**BiSb3Te3Se3 (Cm): finding the share of Se replaced by S that gives the wanted density**

For BiSb3Te3Se3 (Cm), which share of Se replaced by S gives a density of 6.648 g/cm³? A result within 0.030 g/cm³ counts. We find out with MACE-MPA-0+D3(BJ) in MACE. The calculations can be done at 0, 16.7, 66.7, 83.3 and 100 %. No other settings are available.

We start at 0 %. The result is 6.738 g/cm³. The first run sat at one end of the settings, and the value was too high. There is nowhere to go but the other way. So the next run uses 66.7 %, which gives 6.423 g/cm³. Draw a straight line through the last two results. It hits the target near 19 %. We run at 16.7 %, the closest setting we have, and get 6.647 g/cm³. That is within the tolerance, so the search stops here.